Using GPAW 26.7.0 with HSE06@PBE, we determined which pressure brings the minimum direct gap of KLaHf2O6 (Amm2) to 5.50 eV, allowing a deviation of 0.01 eV. All calculations used structures that had been relaxed beforehand with PBEsol. Runs are available at 0, 2.5, 5 and 7.5 GPa and at no other settings.

The initial setting of 5 GPa results in 5.57 eV.
Since the first value is above the target and its dependence on the setting is not yet known, a second run at 7.5 GPa was made. The result is 5.50 eV.
With the target of 5.50 eV now matched within the tolerance, the search ends after two runs.